### Search over pressure for a target density of ZrMoN2 (P-6m2)

At which pressure does the density of ZrMoN2 (P-6m2) reach 8.470 g/cm³, within 0.010 g/cm³? PBEsol calculations in ABINIT answer this. No setting other than 0, 2.5, 5, 7.5 and 10 GPa can be run.

The first run, at 0 GPa, gives 8.338 g/cm³. So far the result is too low, and pressure raises the density. The search therefore moves to 5 GPa and obtains 8.472 g/cm³. That meets the target 8.470 g/cm³ within the tolerance. Search complete after two runs.